The aim is to find the biaxial strain in the (010) plane at which the density of AlIn2AsN2 (Pm) reaches 5.677 g/cm³, within 0.008 g/cm³. Calculations with MACE-MPA-0 in MACE answer this. Calculations could be carried out at -1.6, -0.8, 0, +0.8 and +1.6 % and at no other settings.

At 0 %, the calculation yields 5.736 g/cm³. The value obtained so far is too high. Since stretching a crystal usually lowers its density, the search moves to +0.8 %. This run gives 5.694 g/cm³. The target has not yet been reached in this direction. We go on to +1.6 %. The result is 5.652 g/cm³. Between +0.8 % and +1.6 % there is no further setting to try. The target of 5.677 g/cm³ falls between their results, yet neither is close enough. Of the two, +0.8 % comes closest with 5.694 g/cm³. A straight line through both results crosses the target at roughly +1.12 %.